This search finds the biaxial strain in the (0001) plane for which GaInAs2 (R3m) reaches a mean nearest-neighbour distance of 2.544 Å, with a tolerance of 0.001 Å. Runs use PBE in CP2K. Permitted settings for the runs are -1.5, -1, -0.5 and 0 %. Intermediate values are not available.

The search begins at 0 %, with a result of 2.548 Å. The value is too high. Since stretching a crystal usually moves its atoms apart, the next run uses −0.5 %, which gives 2.544 Å. The result lies within the tolerance, and no further runs are needed.